## A target density of states near the Fermi level among crystals that contain lead

This search covers 10 crystals that contain lead. The target is a density of states near the Fermi level of 0.120 states/eV per atom, within 0.010 states/eV per atom. PBEsol calculations in FLEUR MaX-R8.1 are run for one candidate at a time. Before these calculations, all structures had been relaxed with LDA. The table below lists the mean atomic mass of each candidate, which is already known.

```
candidate           mean atomic mass (u)
GePbBi2 (R3m)                      174.4
TlPb (R-3m)                        205.8
La2ZnAg4Pb (R-3m)                  122.7
Tl3Pb (P6_3/mmc)                   205.1
SiPbAs2 (P3m1)                      96.3
AgPtPb (Imma)                      170.0
Cu3Ag3Pb2 (Pmm2)                   116.1
Mg2PbPBr3 (P4/mmm)                  75.2
GeSnPb2C2 (P3m1)                   105.0
CuPbO2 (P4/mmm)                     75.7
```

Among crystals that contain lead, a higher mean atomic mass mostly goes with a higher density of states near the Fermi level. The search uses this rule to choose the next candidate.

The search begins with CuPbO2, which gives a density of states near the Fermi level of 0.329 states/eV per atom. The value is above the target. The next candidate needs a lower mean atomic mass. Mg2PbPBr3 has 75.2 u and gives 0.125 states/eV per atom. This crystal fulfils the target of 0.120 states/eV per atom. The search is complete.